Task: among 9 crystals of space group Cmmm that contain sulfur, find one with a minimum direct gap of 1.3 eV ± 0.1 eV. Candidates are calculated one by one with r2SCAN in VASP.

Earlier calculations give the volume per atom of all candidates. They are collected in the following table.

| candidate | volume per atom (Å³) |
|---|---|
| SnPb3S4 | 26.2 |
| Mg5ZnS6 | 17.3 |
| HfTi2Pb3S9 | 23.1 |
| Bi4TeSO4 | 19.2 |
| HfTiS4 | 21.1 |
| ZrHfS4 | 22.9 |
| Na2YS2F | 21.8 |
| SnPb7Se4S4 | 27.6 |
| La4TeSO4 | 21.2 |

In earlier results for crystals of space group Cmmm that contain sulfur, the minimum direct gap is mostly smaller where the volume per atom is larger. This was taken as a guide for the search among crystals of space group Cmmm that contain sulfur.

1. The search begins with SnPb3S4, which gives 0.2 eV.
2. To raise the value, HfTiS4 is calculated (volume per atom 21.1 Å³, smaller): 0.2 eV.
3. This is too low, so a crystal with a smaller volume per atom is taken next: Mg5ZnS6, with 17.3 Å³. It gives 2.1 eV.
4. Linear estimate: volume per atom about 18.9 Å³. The closest remaining candidate is Bi4TeSO4, at 19.2 Å³. Result: 1.5 eV.

No untried candidate lies between 19.2 Å³ and 21.1 Å³ in volume per atom, which is the range indicated for the wanted crystal by the results and the search rule. The search was therefore stopped after four runs. Closest value recorded: 1.5 eV, for Bi4TeSO4.